For NbW2MoSi6Ge2 (Pm), we search for the biaxial strain in the (001) plane that brings the strain normal to the plane to 0.44 %, allowing a deviation of 0.08 %. All runs use PBEsol in VASP. Only the following settings are available for runs: -2, -1, +1 and +2 %.

A first calculation at +1 % yields -0.39 %. Here a crystal that is stretched in a plane usually gets thinner across it. With the value so far too low, that places the next run at -2 %, and the result there is 0.91 %. From a straight line through the last two points we estimate -0.9 %. The closest setting available is -1 %, giving 0.43 %. The value falls within the tolerance, so no further runs are needed. In all, the search took three runs.